### Which of the crystals of space group R3m had the effective electron mass we wanted

Here the task was to find, among 10 crystals of space group R3m, a crystal with an effective electron mass of 0.32 mₑ (tolerance 0.02 mₑ). We worked through them one by one with r2SCAN+D3(BJ) calculations in VASP. Here is the minimum direct gap for each candidate, as known from earlier calculations.

\begin{tabular}{lr}
\hline
candidate & minimum direct gap (eV) \\
\hline
Al4AsP3 & 2.601 \\
Bi4Te3O3 & 1.005 \\
WS2 & 1.976 \\
Al2AsP & 2.603 \\
MoSe2 & 1.562 \\
Ga2TeS & 0.983 \\
BiAsTe2Se & 0.426 \\
Al3In2As5 & 1.323 \\
W4Se7S & 1.586 \\
CdPbTe2 & 0.977 \\
\hline
\end{tabular}

The choice was guided by earlier results for crystals of space group R3m, where those with a larger minimum direct gap mostly also had a larger effective electron mass.

We started with BiAsTe2Se, which gave 0.13 mₑ. The value was too low. Next came Al3In2As5, a crystal with a larger minimum direct gap (1.323 eV), and it gave 0.09 mₑ. This time the rule of thumb failed. Al3In2As5 took us further from the target, so the minimum direct gap was not all that counted. We kept going. Since the result was below the target, we moved to a larger minimum direct gap and took Al4AsP3 (2.601 eV), which gave 0.32 mₑ. So this crystal was the one, and the search ended.